Searching among films that contain boron for a wanted minimum direct gap

In this part I wanted to find out which of 10 films that contain boron has a minimum direct gap of 1.516 eV, within 0.060 eV. I calculated the minimum direct gap for one candidate at a time with PBE in VASP 6.6.1.

I started from earlier calculations of the mean nearest-neighbour distance, which I collected for all candidates in this table:

<table>
<tr><th>candidate</th><th>crystal structure</th><th>film</th><th>mean nearest-neighbour distance (Å)</th></tr>
<tr><td>B3SbP2(11-20)</td><td>P3m1</td><td>8.5 Å</td><td>1.9871</td></tr>
<tr><td>Cs3Na6B3S2O7(100)</td><td>–</td><td>9 Å, S at the surface</td><td>1.9691</td></tr>
<tr><td>B6P(0001)</td><td>R-3m</td><td>7.9 Å</td><td>1.7305</td></tr>
<tr><td>Al3B3PN5(11-20)</td><td>–</td><td>9 Å, P at the surface</td><td>1.6385</td></tr>
<tr><td>BP(110)</td><td>zinc blende</td><td>6.4 Å</td><td>1.9157</td></tr>
<tr><td>InBPN(11-20)</td><td>R3m</td><td>10.2 Å</td><td>1.7806</td></tr>
<tr><td>Al2GaB3P3N3(10-10)</td><td>P31m</td><td>4.8 Å</td><td>1.6917</td></tr>
<tr><td>AlGa3BP5(100)</td><td>–</td><td>9 Å, B at the surface</td><td>2.1886</td></tr>
<tr><td>InBSbP(11-20)</td><td>P3m1</td><td>5.9 Å</td><td>2.1586</td></tr>
<tr><td>B2SbAs(11-20)</td><td>R3m</td><td>7.2 Å</td><td>2.1017</td></tr>
</table>

I chose the next candidate based on earlier results for films that contain boron, where a larger mean nearest-neighbour distance usually comes with a smaller minimum direct gap. The search started with Al3B3PN5(11-20), whose minimum direct gap turned out to be 1.930 eV. The value was too high. I therefore picked InBPN(11-20), with a larger mean nearest-neighbour distance of 1.7806 Å, and got 0.277 eV. A straight line through the last two results puts the target at a mean nearest-neighbour distance of about 1.6741 Å. Of the candidates left, Al2GaB3P3N3(10-10) (1.6917 Å) comes nearest, and it gave 1.564 eV. This crystal is the one I was looking for, so the search ended there.